The aim is the uniaxial strain along z at which GaN (wurtzite) has an energy above the undeformed crystal of 7.6 meV/atom (tolerance 0.5 meV/atom). Runs were done with PBE in the unnamed plane-wave code. The setting can only take the values +0.6, +1.2, +1.8, +2.4 and +3 %.

The initial calculation at +1.8 % gives 4.2 meV/atom. Current result: too low. The energy rises as the crystal is deformed further, so the correction points one way, and +2.4 % is the next run. It gives 7.3 meV/atom. That is within the tolerance of the target, so the search stops here after two runs.